Problem: find a crystal among 11 crystals of space group P2 with a minimum direct gap of 6.5 eV, within 0.1 eV. Method: calculate the minimum direct gap with HSE06@PBE in GPAW 26.7.0, candidate by candidate. The crystal structures were relaxed beforehand with PBEsol.

We already know the mean atomic mass of each candidate. The values are these:

| candidate | mean atomic mass (u) |
|---|---|
| Ge3SnO8 | 38.72 |
| SiCO4 | 17.35 |
| ZrSn3O8 | 47.95 |
| SiGeSnSe6 | 77.03 |
| GeCO4 | 24.77 |
| CaZnW2O8 | 50.09 |
| ZrSiO4 | 30.55 |
| MgZnW2O8 | 48.78 |
| SiGe3O8 | 31.16 |
| SnCO4 | 32.45 |
| HfGePbO6 | 61.59 |

For crystals of space group P2, earlier results show that mean atomic mass and minimum direct gap mostly move in opposite directions: a higher mean atomic mass usually means a smaller minimum direct gap. The choice follows from this. We begin with SiCO4. Its minimum direct gap comes out as 8.7 eV. The value exceeds the target, which points to a crystal with a higher mean atomic mass. Ge3SnO8 has 38.72 u, and its calculation gives 3.4 eV. The linear estimate from the last two results is a mean atomic mass of about 26.22 u. Of the crystals left, GeCO4, at 24.77 u, is nearest, and it gives 5.9 eV. We can now state the result of the search. Based on what has been computed and on the rule that directed the choices, the mean atomic mass we are looking for lies between 17.35 u and 24.77 u. No untried candidate falls within these limits. The closest result remains that of GeCO4, at 5.9 eV.